Which of 14 crystals of space group R3m has a density of states near the Fermi level of 0.285 states/eV per atom, to within 0.020 states/eV per atom? Calculations with LDA in VASP 6.6.1, one candidate at a time, answer this.

The volume per atom of each candidate is already known from earlier calculations and is listed below.

| candidate | volume per atom (Å³) |
|---|---|
| InAg2 | 17.991 |
| Hf2Mo2C3N | 10.785 |
| Ga5InP4 | 20.835 |
| Al2In2Sb3P | 28.813 |
| Ga3In2Bi2As3 | 27.531 |
| TiNbCN | 10.036 |
| NiPtS2 | 15.396 |
| PdPtS2 | 16.684 |
| TaCo3CuW | 11.871 |
| Al3Sb2As5 | 25.498 |
| TiTaCN | 10.054 |
| GePb5C4 | 20.208 |
| TiVCN | 8.890 |
| ZrHf2Ti2N5 | 10.439 |

For crystals of space group R3m, previous results suggest that the density of states near the Fermi level is usually lower when the volume per atom is larger. This steers the search.

1. A first calculation, for ZrHf2Ti2N5, yields a density of states near the Fermi level of 0.337 states/eV per atom.
2. The result is too high. Choosing a larger volume per atom, we take TaCo3CuW, whose volume per atom is 11.871 Å³, and get 1.319 states/eV per atom.
3. Contrary to the rule of thumb, TaCo3CuW takes us further from the target. The volume per atom evidently does not decide everything, and we carry on. Since the value is too high, a crystal with a larger volume per atom comes next. That is Al2In2Sb3P, at 28.813 Å³, and it yields 0.052 states/eV per atom.
4. From a straight line through the last two results, the volume per atom we want is about 25.697 Å³. The nearest remaining candidate is Al3Sb2As5 (25.498 Å³), giving 0.273 states/eV per atom.

This crystal is the one sought, which ends the search after four runs.